At what pressure does the lattice parameter a of Ti2TaVSi4 (Pmm2) come to 3.410 Å, within 0.004 Å? To find out, we ran PBEsol calculations in GPAW at several settings. The settings open to us are 0, 4, 8, 12 and 16 GPa, and no runs are possible in between.

The search begins at 0 GPa, where the value is 3.474 Å.

Our current value is too high. Physics points the way here: pressure usually shortens the lattice parameters. Following that, we moved to 4 GPa and obtained 3.453 Å.

A linear estimate based on the last two runs suggests about 12.2 GPa, so the next run is at 12 GPa, which comes out at 3.412 Å.

This lies within the tolerance of the target, so the search ends here, after three runs.